Which of 14 sheets that contain bromine has an ionisation energy of 5.27 eV, within 0.10 eV? I calculated the ionisation energy for one candidate at a time, using HSEsol in VASP. The geometries come from a prior relaxation with PBEsol.

Below is the band gap of each candidate, taken from earlier calculations.

\begin{tabular}{lr}
\hline
candidate & band gap (eV) \\
\hline
InBiBr6 & 3.9 \\
CaZnBr4 & 4.7 \\
AlGaPBr & 1.0 \\
CdGeBr4Cl2 & 3.0 \\
ZnCdBr4 & 4.6 \\
CdGeBr6 & 2.6 \\
CrBr2Cl & 3.4 \\
ZnHgBr4 & 3.1 \\
CrBr3 & 3.2 \\
CdGeBr2Cl4 & 3.5 \\
GeSnPBr & 1.2 \\
BiBr3 & 3.8 \\
InBr3 & 4.2 \\
Al2PBr & 1.0 \\
\hline
\end{tabular}

In earlier results for sheets that contain bromine, the ionisation energy was mostly higher where the band gap was larger. I took this as the guide for the search.

The first candidate is CrBr3, with an ionisation energy of 7.53 eV.

Too high. I moved to a smaller band gap with Al2PBr (1.0 eV), which gives 5.23 eV.

Al2PBr gives 5.23 eV, which meets the target. The search took two runs.